The task is to find, among 9 films that contain tin, a crystal with an ionisation energy of 6.867 eV to within 0.100 eV. Each candidate is calculated in turn with PBE+D3(BJ) in GPAW. Before these calculations, the structures had been relaxed with PBE.

The band gap of each candidate is known from earlier calculations and is listed in the following table.

```
candidate,crystal structure,film,band gap (eV)
Mg2Sn2BiAs3(11-20),–,"9 Å, Bi at the surface",0.349
SnO2(110),rutile,10.2 Å,0.614
SnSiO4(010),Cmmm,9.8 Å,1.145
GeSnO4(010),P2_12_12,7.7 Å,1.145
MgSnAs2(11-20),–,"9 Å, As at the surface",0.560
CdSnTe3(11-20),R3m,8.8 Å,0.751
CdSnP2(11-20),R3m,8.5 Å,0.567
SnSe2(110),I-42d,22.3 Å,1.067
Ge3Sn(11-20),R3m,"8.5 Å, H-capped",0.728
```

Among films that contain tin, a larger band gap has mostly gone with a higher ionisation energy in earlier results, which helped direct the search.

We begin with Ge3Sn(11-20), which gives 4.383 eV. The value falls short of the target, so the next candidate has a larger band gap. This is SnSiO4(010), with 1.145 eV, and it gives 6.859 eV. This is the crystal that was sought, and the search ends here.